The minimum direct gap of crystals that contain zirconium: looking for a match

We search 15 crystals that contain zirconium for a minimum direct gap of 1.272 eV, allowing 0.200 eV either way. One candidate at a time, the minimum direct gap is calculated with r2SCAN+rVV10 in the unnamed plane-wave code.

Earlier calculations provide the mean nearest-neighbour distance of every candidate, as listed here.

```
candidate           mean nearest-neighbour distance (Å)
ZrSeS (P3m1)                                      2.622
Ba2ZrTiO6 (Amm2)                                  2.126
ZrPtSe4 (P2/m)                                    2.575
ZrTiS4 (P2_12_12)                                 2.391
ZrHf3O8 (Pmm2)                                    2.062
Ba2ZrTiO6 (P4mm)                                  2.139
ZrTiCo2P2 (P-4m2)                                 2.386
Sr2ZrTiO6 (Fm-3m)                                 2.138
Sr2ZrHfO6 (Fm-3m)                                 2.228
Zr2SnPbO6 (Pmm2)                                  2.115
Zr2SeS3 (P3m1)                                    2.586
ZrSn2Pb3O9 (P-3m1)                                2.193
ZrSiO4 (I4_1/a)                                   1.731
ZrO2 (Pca2_1)                                     2.066
Zr2TiSnO8 (I-42m)                                 1.980
```

Among crystals that contain zirconium, a larger mean nearest-neighbour distance usually goes with a smaller minimum direct gap, according to earlier results. This helps us decide which candidate to try next. First up is Zr2TiSnO8. Its minimum direct gap is 2.686 eV. The result is above the target. We therefore move to a larger mean nearest-neighbour distance and try Sr2ZrHfO6 (2.228 Å), which gives 4.114 eV. The result for Sr2ZrHfO6 moved away from the target, against the rule of thumb, so mean nearest-neighbour distance is not all that matters. The search goes on. We are too high, which points to a crystal with a larger mean nearest-neighbour distance. With 2.622 Å, ZrSeS fits, and it gives 1.024 eV. From a straight line through the previous two results, the target should sit at a mean nearest-neighbour distance near 2.590 Å. The best match left is Zr2SeS3, whose mean nearest-neighbour distance is 2.586 Å, and it gives 1.368 eV. This is the crystal that meets the target, found after four runs.